The target is a density of 12.19 g/cm³ for Hf3Ti2TaN6 (C2/m), with a tolerance of 0.03 g/cm³. Runs with r2SCAN in VASP 6.6.1 are made at different values of the biaxial strain in the (001) plane until it is met. The accessible settings are limited to -4.5, -3, -1.5 and 0 %.

A first run at 0 % gives 11.50 g/cm³.

The value so far is too low. It is known that stretching a crystal usually lowers its density. The next run therefore uses -3 %, which gives 11.96 g/cm³.

The last two runs define a straight line that meets the target at roughly -4.5 %. The setting -4.5 % lies closest to this. It gives 12.17 g/cm³.

This meets the target of 12.19 g/cm³ within the tolerance. Three runs were needed in total.